Dependence of the lattice parameter a of Ti4PdPt3Sn4 (P-43m) on the share of Sn replaced by Si

This section describes how I searched for the share of Sn replaced by Si at which the lattice parameter a of Ti4PdPt3Sn4 (P-43m) equals 6.10 Å within 0.02 Å, with calculations at the rSCAN level in VASP. Only 0, 25, 50, 75 and 100 % can be used as settings.

I started at 0 %, which gives 6.18 Å.

First run: an extreme setting, and the value is too high. There is nothing further out in that direction, so the search moves the other way. 50 % gives 6.02 Å.

A straight line through the last two runs reaches the target at about 25 %. The nearest available setting is 25 %, which gives 6.10 Å.

That is close enough to the target of 6.10 Å, and no further runs were needed.